### Formation energy as a selection criterion for crystals of space group R32 that contain oxygen

The 14 crystals of space group R32 that contain oxygen considered here are calculated one at a time with SevenNet-0+D3(BJ) in SevenNet, until one gives a formation energy of -1.15 eV/atom within 0.08 eV/atom.

For each candidate, the volume per atom has already been calculated. The values are as follows.

```
candidate  volume per atom (Å³)
AlInO3                    10.71
KLiBi2O6                  13.89
SnO2                      26.18
BaZrAl2O6                 10.90
BaAl2SnO6                 11.19
CaZrAl2O6                  9.88
GaIn3O6                   12.25
BaTiAl2O6                 10.78
SrZrAl2O6                 10.26
RbLiBi2O6                 14.34
NaLiBi2O6                 12.98
BaHfAl2O6                 10.83
LiTa2CuO6                 10.93
SrTiAl2O6                 10.15
```

The choice is guided by earlier results for crystals of space group R32 that contain oxygen, in which a larger volume per atom is mostly accompanied by a higher formation energy.

The first candidate is BaAl2SnO6, with a formation energy of -2.45 eV/atom.

The value lies below the target, so RbLiBi2O6, whose volume per atom of 14.34 Å³ is larger, is calculated next, giving -1.15 eV/atom.

The crystal sought is RbLiBi2O6: its value of -1.15 eV/atom meets the target of -1.15 eV/atom, reached after two runs.